The task is to find the biaxial strain in the (11-20) plane that brings the density of ZnGeO3 (R-3) to 6.41 g/cm³, within 0.01 g/cm³. Each run is a calculation with r2SCAN in VASP 6.6.1. Runs are possible only at the settings -2.25, -1.5, -0.75 and 0 %.

Start with a run at 0 %. This gives 6.23 g/cm³.

We have a value that is too low. It is known that stretching a crystal usually lowers its density. That points the search toward -0.75 %. With -0.75 % we obtain 6.29 g/cm³.

A straight line through the last two runs reaches the target at about -2.25 %. The nearest available setting is -2.25 %. It gives 6.41 g/cm³.

The tolerance is met. The search took three runs.